I looked for the biaxial strain in the (110) plane at which ZrSO (P4/nmm) has a minimum direct gap of 0.608 eV, allowing 0.006 eV either way, and used PBEsol in FLEUR for every run. I took the crystal structures as relaxed with r2SCAN and did not relax them again. The available settings are -3.6, -2.4, -1.2 and 0 %. No runs are possible between or beyond these values.

I started at 0 %, which gave 0.715 eV.

The first run, made at the limit of the available settings, produced a value that was too high. All remaining candidates therefore lay on one side of it, and of these I took −1.2 %, which gave 0.667 eV.

A straight line through the last two runs reaches the target at about −2.7 %. The nearest setting available is −2.4 %, and it gave 0.627 eV.

The direction was right, but the step was too short, so the next run was at −3.6 %. It gave 0.597 eV.

This search ended without a match. −3.6 % and −2.4 % are next to each other among the available settings, and their results enclose 0.608 eV, yet both fall outside the tolerance. I record −3.6 % as the closest, with 0.597 eV. Interpolating linearly between them puts the target at about −3.2 %.